For AlB2N3 (I-4m2), the biaxial strain in the (001) plane is sought at which the in-plane stress equals 9.32 GPa, with a tolerance of 1.00 GPa. The values are obtained from calculations with PBEsol in VASP 6.6.1. For this purpose, computations are limited to the values -1.6, -0.8, +0.8 and +1.6 %.

The first run, at +0.8 %, gives 4.75 GPa.

It is known that more stretching needs more tensile stress. As the value at this stage is too low, the search proceeds to +1.6 %, which gives 9.22 GPa.

The result is therefore close enough to the target of 9.32 GPa, and the search ends after two runs.